# Finding the share of S replaced by Se that gives TaCu3S4 (P-43m) a target density

This page tracks a search for the share of S replaced by Se that brings the density of TaCu3S4 (P-43m) to 5.886 g/cm³ within 0.060 g/cm³, with each run done in UPET 0.3.1 at the PET-OMat-S level. Runs are only possible at the following settings: 0, 25, 50, 75 and 100 %.

The search begins at 100 %, where the value is 6.116 g/cm³. The first run used the setting at the very end of the range, and its result came out too high. That leaves only the settings on one side of it, so the next run used 50 %, which gave 5.560 g/cm³. A straight line through the last two runs reaches the target at about 79 %. The nearest available setting is 75 %, and it gives 5.854 g/cm³. This lies within the tolerance of the target, so the search ends here, after three runs.